Which of 13 crystals that contain bismuth has a mean nearest-neighbour distance of 2.48 Å, to within 0.04 Å? We calculate the mean nearest-neighbour distance with PBE in VASP 6.6.1, one candidate at a time.

The candidates and their known mean atomic masses are as follows.

| candidate | structure | mean atomic mass (u) |
|---|---|---|
| RbZr2BiO6 | P4/mmm | 57.3 |
| GeBiSbTe4 | P2 | 130.5 |
| Ba3Mg2Hf3Bi10 | Amm2 | 171.4 |
| ScBiO3 | R3m | 60.4 |
| CaLaBi2O6 | Fm-3m | 69.3 |
| Cs2InBiBr5Cl | I4mm | 102.5 |
| Mg10GeBi | C2 | 43.7 |
| Mn3Cr3Bi2 | P-6m2 | 92.3 |
| Cd2BiCl | R3m | 117.3 |
| ZnNiBi2 | P-3m1 | 135.5 |
| Na2Ca6BiSbO12 | R-3 | 36.8 |
| AuBi | P3m1 | 203.0 |
| TlAuBi2 | P4/mmm | 204.8 |

In earlier results for crystals that contain bismuth, candidates with a higher mean atomic mass have mostly had a larger mean nearest-neighbour distance, which points the search in a useful direction. The first candidate is ScBiO3, with a mean nearest-neighbour distance of 2.07 Å. The value is below the target, so we turn to a crystal with a higher mean atomic mass. For Cd2BiCl, at 117.3 u, the result is 2.86 Å. A linear estimate based on the last two results suggests a mean atomic mass of about 89.9 u. We therefore calculate Mn3Cr3Bi2, whose mean atomic mass of 92.3 u is the nearest remaining, and find 2.49 Å. This result is within the tolerance of the target value, so the search stops, having needed three runs.